Which strain along [0001] under uniaxial stress gives ZrSn3S8 (R-3m) the wanted density

This section looks for the strain along [0001] under uniaxial stress at which the density of ZrSn3S8 (R-3m) is 4.00 g/cm³, within 0.01 g/cm³. All runs use PET-OMat-S in UPET 0.3.1. The accessible settings are limited to 0, +1.2, +2.4 and +3.6 %, and no intermediate values can be run.

A first run at +3.6 % yields 3.90 g/cm³. Because stretching a crystal usually lowers its density, a value that is too low indicates which side to search next. The choice is +1.2 %, giving 3.97 g/cm³.

Next, a linear estimate through the last two runs gives about +0.2 %, so the run is made at 0 %, the nearest available. It gives 4.00 g/cm³. The search is complete, since this value is within the tolerance.